Among 12 crystals that contain lead, a crystal with a minimum direct gap of 1.7 eV is sought, with a tolerance of 0.1 eV. Each candidate is calculated in turn, using HSEsol in VASP. The crystal structures had been relaxed with r2SCAN before these calculations. For all candidates, the mean atomic mass is known in advance. It is listed in the following table.

\begin{tabular}{lrr}
\hline
candidate & structure & mean atomic mass (u) \\
\hline
Sn2Pb3S5 & C2/m & 102 \\
Ba2TiPbO6 & P4/mmm & 63 \\
SrTi2PbO6 & P4/mmm & 49 \\
ZnSn2Pb3Se6 & P4mm & 117 \\
TaAlPb2O6 & Pmm2 & 72 \\
Ti2SnPb3O9 & Cm & 65 \\
MgPb2SeS2 & I4/mmm & 97 \\
ScNbPb2O6 & P4/mmm & 65 \\
Hg2Pb4SeS5 & P3m1 & 122 \\
KPb2BiO6 & I-42m & 76 \\
HfTi2Pb3O9 & Cmmm & 69 \\
SrTi2PbO6 & Pmm2 & 49 \\
\hline
\end{tabular}

Within crystals that contain lead, earlier results show a trend. Those whose mean atomic mass is higher mostly have a minimum direct gap that is smaller. This trend guides which candidate is taken next. Beginning with TaAlPb2O6, the calculated minimum direct gap is 2.5 eV. Since the result lies above the target, a crystal with a higher mean atomic mass is taken next: MgPb2SeS2, at 97 u, which gives 1.8 eV. With this result, the target of 1.7 eV is met within the tolerance. The crystal sought has thus been found.